**Matching a desired shear modulus within crystals of space group P4/mmm**

This study searches 10 crystals of space group P4/mmm for a shear modulus of 59 GPa within 6 GPa. Each candidate is evaluated in turn with PBEsol as implemented in VASP 6.6.1.

The table below gives the volume per atom of each candidate, taken from previous calculations.

```
candidate  volume per atom (Å³)
BaPbSe2                   31.89
ZrCrN2                    10.54
HfVCN                     10.44
MnCoNi6                   10.65
CsNaI2                    47.07
Co2NiIr                   11.43
Ca2TiSiO6                 10.30
Na2HI                     27.01
BaNa2NCl                  23.90
MnAl2Ni3                  11.76
```

The choice of candidates is guided by the observation, from earlier results for crystals of space group P4/mmm, that a larger volume per atom tends to coincide with a lower shear modulus.

The search starts with CsNaI2, yielding 5 GPa.

With the value too low, a smaller volume per atom is sought, and Na2HI (27.01 Å³) is selected. It returns 10 GPa.

As this falls short of the target, a crystal with a smaller volume per atom is chosen next: MnAl2Ni3, with 11.76 Å³, which gives 62 GPa.

This crystal therefore meets the criterion of 59 GPa, and the search concludes after three runs.